This search looks among 9 crystals that contain selenium for a minimum direct gap of 0.340 eV within 0.040 eV. Candidates are taken one by one, and each is calculated with WC in FLEUR. The atomic positions and cell shapes had already been relaxed with PBE, not with the method used for these calculations. The following table lists the candidates together with their known mean atomic mass.

| candidate | structure | mean atomic mass (u) |
|---|---|---|
| ZnPbTeSe | P3m1 | 119.79 |
| CdPb2Se3 | P-3m1 | 127.29 |
| Pb3SeS2 | I4/mmm | 127.45 |
| MgSe | rock salt | 51.64 |
| Cd2SeS | Pmn2_1 | 83.96 |
| MgCd3SeS3 | P3m1 | 67.09 |
| SnPbTeSe | R3m | 133.12 |
| In2CdTe2Se2 | C2 | 107.88 |
| Zn2TeSe | R3m | 84.33 |

The choice is guided by earlier results for crystals that contain selenium, in which a higher mean atomic mass mostly goes with a smaller minimum direct gap.

1. First, ZnPbTeSe is calculated, with a result of 0.852 eV.
2. Since the result is above the target, the next candidate should have a higher mean atomic mass. We choose SnPbTeSe (133.12 u), which gives 0.156 eV.
3. A linear estimate from the last two results places the target near a mean atomic mass of 129.60 u. The nearest remaining candidate is Pb3SeS2 (127.45 u), which yields 0.328 eV.

This matches the target of 0.340 eV within the tolerance, so this crystal is the one we were looking for, found after three runs.